For Hf2NbN3 (Immm), the thickness of a film with (001) faces yielding a density of states near the Fermi level of 0.429 states/eV per atom to within 0.010 states/eV per atom is sought. PBEsol calculations with CP2K 2026.2 are used for this purpose. The accessible settings were limited to 4.7, 9.5, 14.2 and 19 Å, and no intermediate values were considered.

The search is started at 19 Å, where 0.394 states/eV per atom is obtained. The value from the first run at an extreme setting was found to be too low, which left settings on one side only. 14.2 Å was taken next and gave 0.432 states/eV per atom. The result falls within the tolerance, and the search was terminated at this point.